The objective was a minimum direct gap of 2.48 eV, within 0.20 eV, from one of 11 crystals of space group I4_1/a. Candidates were calculated one after another in VASP 6.6.1 with r2SCAN.

Previously calculated mean nearest-neighbour distances of the candidates are listed below.

\begin{tabular}{lr}
\hline
candidate & mean nearest-neighbour distance (Å) \\
\hline
ZrHfO4 & 2.05 \\
CaCu2O4 & 1.92 \\
ZrSiO4 & 1.73 \\
CaWSe4 & 2.45 \\
SrMoO4 & 1.91 \\
SrAu2O4 & 2.10 \\
NbO2 & 1.95 \\
ScTaO4 & 1.94 \\
LiIO4 & 1.84 \\
BaMoSe4 & 2.49 \\
CaSeO4 & 1.79 \\
\hline
\end{tabular}

Among crystals of space group I4_1/a, earlier data showed mean nearest-neighbour distance and minimum direct gap mostly moving in opposite directions: a larger mean nearest-neighbour distance usually meant a smaller minimum direct gap. Candidates were picked accordingly.

A first calculation for CaCu2O4 returned 0.94 eV. The value was below the target. ZrSiO4 followed, with a smaller mean nearest-neighbour distance of 1.73 Å, and yielded 4.82 eV. By linear estimate, the target corresponded to a mean nearest-neighbour distance of about 1.84 Å. LiIO4 was the closest remaining match at 1.84 Å and gave 2.50 eV. This crystal matched the requirement, and the search ended after three runs.